This search asks which strain along [111] under uniaxial stress gives CaIn (CsCl type) a uniaxial stress of -2.0 GPa, to within 0.2 GPa. Each step is an r2SCAN calculation in VASP. We can compute the crystal only at -2, -1, +1 and +2 %.

We start at +1 % and obtain 0.8 GPa. The value so far is too high. Since more stretching needs more tensile stress, the next run moves to -2 %, which gives -1.9 GPa. That is within the tolerance, so the search stops here.